Using SIESTA 5.4.2 with AM05, we search for the strain along [001] under uniaxial stress that brings the minimum optical phonon frequency of Cu3N (ReO3 type) to 69.97 cm⁻¹ within 0.80 cm⁻¹. Calculations are available only at -3.6, -2.4, -1.2 and 0 %.

Starting at 0 % gives 72.40 cm⁻¹.

The opening run at an extreme setting came out too high, which leaves settings on one side only. At −1.2 %, the value is 70.52 cm⁻¹.

With this result within tolerance, the search for 69.97 cm⁻¹ ends.